## Tuning the band gap of RbSbF6 (R-3) by thickness of a film with (11-20) faces

The question was at which thickness of a film with (11-20) faces the band gap of RbSbF6 (R-3) reaches 5.31 eV, within 0.03 eV. We answered it with PBEsol calculations in the unnamed plane-wave code. Runs were only possible at 3.9, 7.7, 11.6 and 15.5 Å.

Starting at 11.6 Å, we obtained 5.13 eV. The value fell short of the target. To find the direction, we added a run at 3.9 Å and obtained 5.60 eV. The results at 3.9 Å and 11.6 Å bracketed the target. A run at 7.7 Å, in between, gave 5.33 eV. The value was within the tolerance, so we stopped after three runs.